At which biaxial strain in the (001) plane does the density of states near the Fermi level of Mn2ReSnC (P4/mmm) reach 0.609 states/eV per atom, within 0.007 states/eV per atom? Calculations with PW91 in SIESTA answer this. Before these calculations, the structures had been relaxed with another method, PBEsol. Calculations are available only at the following settings: -0.5, 0, +0.5 and +1 %.

At 0 %, the first calculation gives 0.625 states/eV per atom.

This is too high, and a single run does not show which way to go. So a second run is made at −0.5 %. It gives 0.591 states/eV per atom.

The target of 0.609 states/eV per atom lies between the results for −0.5 % and 0 %, which are neighbouring settings, but neither result is within the tolerance. The closer of the two is 0 %, at 0.625 states/eV per atom. A straight line between the two results reaches the target at about −0.24 %.